Finding the pressure that gives KNbO3 (R3m) the wanted effective electron mass

The aim is to locate the pressure for which KNbO3 (R3m) has an effective electron mass of 0.65 mₑ, accurate to 0.01 mₑ, and VASP 6.6.1 calculations at the r2SCAN+rVV10 level serve this purpose. Because runs can be performed only at 0, 2, 4 and 6 GPa, the discussion that follows is confined to these settings.

At 0 GPa, the initial calculation yields 0.71 mₑ. A value that is too high at the very end of the range leaves only the settings on one side to be tried, and the search accordingly moved to 2 GPa, where the result was 0.65 mₑ. The result is therefore close enough to the target, and the search concluded after two runs.